Screening crystals that contain zinc by volume per atom

In this exercise, the volume per atom of 14 crystals that contain zinc is calculated one at a time with PBEsol in VASP until one comes within 0.700 Å³ of 21.663 Å³. The following table gives the mean atomic mass, which is known in advance for all candidates:

| candidate | structure | mean atomic mass (u) |
|---|---|---|
| Zn2SiGeAs4 | I-4 | 66.40 |
| ZnGeAsP | P-4 | 60.98 |
| MgZn2Se3 | I-4m2 | 65.33 |
| ZnBeCd4Te4Se2 | P3m1 | 99.36 |
| ZnF2 | rutile | 34.46 |
| ZnPb3Se2S2 | P3m1 | 113.63 |
| K2ZnH4 | I4/mmm | 21.09 |
| ZnSn2SeS2 | Imm2 | 74.32 |
| Zn2SnO4 | spinel | 44.78 |
| ZnCuO2 | Pmmn | 40.23 |
| ZnCdO2 | Cmmm | 52.45 |
| ZnCdC2N4 | P-3m1 | 32.23 |
| Zn3AgSbO6 | R-3c | 47.43 |
| ZnGeBi2O6 | R3 | 65.20 |

Earlier results for crystals that contain zinc show that those with a higher mean atomic mass mostly have a larger volume per atom, and this guides the choice. The search begins with ZnCuO2, whose volume per atom is 9.489 Å³. With the value below the target, ZnSn2SeS2 is chosen for its higher mean atomic mass of 74.32 u. It yields 26.187 Å³. Drawing a straight line through the last two results gives a mean atomic mass of about 65.08 u. The closest remaining candidate is ZnGeBi2O6, at 65.20 u, which gives 12.195 Å³. Next, a linear estimate from the last two results gives a mean atomic mass of about 71.37 u, so Zn2SiGeAs4 (66.40 u) is calculated. It gives 21.904 Å³. The search among the candidates therefore ends with this crystal, whose result lies within the tolerance.